**Search over biaxial strain in the (001) plane for a given in-plane stress of BaPd2Sb2 (P4/mmm)**

For BaPd2Sb2 (P4/mmm), the biaxial strain in the (001) plane is sought at which the in-plane stress equals -1.34 GPa within 0.20 GPa. The search uses PBEsol as implemented in VASP. The available runs are restricted to -2, -1, +1 and +2 %.

Run one is made at +2 % and gives 2.43 GPa.

The value so far is too high. Since more stretching needs more tensile stress, the next setting lies on the side this indicates, and +1 % gives 1.23 GPa.

A straight line through the last two runs reaches the target at about -1.1 %. The nearest available setting is -1 %, which gives -1.22 GPa.

With this the target of -1.34 GPa is met to within tolerance, and no further runs are needed.